# Selecting from crystals of space group Fm-3m by band gap

This brief records a search among 13 crystals of space group Fm-3m for a band gap of 1.90 eV (tolerance 0.20 eV). Each candidate is calculated in turn with the unnamed code at the r2SCAN level. The formation energy of each candidate is known from earlier calculations and is listed below.

| candidate | formation energy (eV/atom) |
|---|---|
| Cs2InAgF6 | −2.643 |
| Ba2LuSbO6 | −2.958 |
| NiCu6Pt | −0.047 |
| ScPb2SbO6 | −2.047 |
| InCu7 | 0.043 |
| Ba2ZrNbO6 | −3.340 |
| K2LiSbI6 | −1.183 |
| AlRu7 | 0.023 |
| TiIr7 | −0.406 |
| K2TaVO6 | −2.609 |
| Cs2GePbI6 | −1.189 |
| Ba2ZrSnO6 | −3.057 |
| Pt7Sn | −0.187 |

Earlier results for crystals of space group Fm-3m show that those with a higher formation energy mostly have a smaller band gap. This relation guides the choice of the next candidate.

The search starts with Ba2ZrSnO6, and the result is 4.79 eV.

The result is too high, so a crystal with a higher formation energy is taken next: K2LiSbI6, with a formation energy of −1.183 eV/atom. It gives 1.96 eV.

Since the value is sufficiently close to the target of 1.90 eV, this is the crystal that was being looked for. The search required two runs.